**Finding a crystal with the wanted band gap among crystals that contain indium**

This page records a search among 14 crystals that contain indium for a band gap of 6.6 eV (tolerance 0.1 eV). Calculations were done one by one with CAM-B3LYP in VASP 6.6.1. Structure relaxation was done earlier with r2SCAN, and I kept those structures here. I had the mean atomic mass for every candidate beforehand. Here it is:

```
candidate         structure  mean atomic mass (u)
In2CdSnAs3P              Cm                 89.56
In3SbAsP                 Cm                 95.35
ScGaIn2O6             P-6m2                 44.03
LuGaIn2O6             P-6m2                 57.03
InP             zinc blende                 72.90
AlGa4In3As8              Pm                 78.11
YGaIn2O6              P-6m2                 48.43
Al3InCu2Au2Te8           C2                108.60
AlInCuAuTe4             I-4                114.09
GaInAg2S4             I-42m                 66.07
Al2InAsP2              Imm2                 50.94
In2CuAuTe4              I-4                125.07
AlIn3Cu2Au2Te8           C2                119.58
Al2InP2N               Imm2                 40.79
```

The choice follows a trend seen earlier among crystals that contain indium, where a higher mean atomic mass mostly goes with a smaller band gap. For In3SbAsP, the first one I calculated, the band gap is 2.6 eV. Below the target, so I went to a lower mean atomic mass. ScGaIn2O6 (44.03 u) gives 6.6 eV. That is close enough to 6.6 eV, so the search ends with this crystal.